Which of 14 crystals of two elements has a density of 1.08 g/cm³, within 0.20 g/cm³? To answer this, we run PBE calculations in VASP, one candidate at a time.

The table below lists the known mean atomic mass of each candidate.

```json
[
  {"candidate": "MnAg2 (fluorite)", "mean atomic mass (u)": 90.2},
  {"candidate": "Si2F (Cmcm)", "mean atomic mass (u)": 25.1},
  {"candidate": "Ti4B (P6/mmm)", "mean atomic mass (u)": 40.5},
  {"candidate": "Al3H (P4/mmm)", "mean atomic mass (u)": 20.5},
  {"candidate": "B7Se (Pm-3m)", "mean atomic mass (u)": 19.3},
  {"candidate": "BeH3 (Pm-3n)", "mean atomic mass (u)": 3.0},
  {"candidate": "SrHf (CsCl type)", "mean atomic mass (u)": 133.1},
  {"candidate": "Hf4Ta (Im-3m)", "mean atomic mass (u)": 179.0},
  {"candidate": "Ni3O (Cu3Au type)", "mean atomic mass (u)": 48.0},
  {"candidate": "AgB (P6/mmm)", "mean atomic mass (u)": 59.3},
  {"candidate": "MnSn3 (Fm-3m)", "mean atomic mass (u)": 102.8},
  {"candidate": "LiSm (P2_1/m)", "mean atomic mass (u)": 78.7},
  {"candidate": "TaSi6 (R-3m)", "mean atomic mass (u)": 49.9},
  {"candidate": "Zn2Pb3 (P4/mmm)", "mean atomic mass (u)": 150.5}
]
```

For crystals of two elements, earlier results link a higher mean atomic mass to a higher density in most cases, and this guides the choice.

Our first calculation treats SrHf and gives a density of 6.94 g/cm³. To bring the result down, we look for a crystal with a lower mean atomic mass. B7Se, at 19.3 u, gives 2.53 g/cm³. This is above the target, so we pick a crystal with a lower mean atomic mass next: BeH3, with a mean atomic mass of 3.0 u. It gives 1.13 g/cm³. That is close enough to 1.08 g/cm³, and the search ends with this crystal.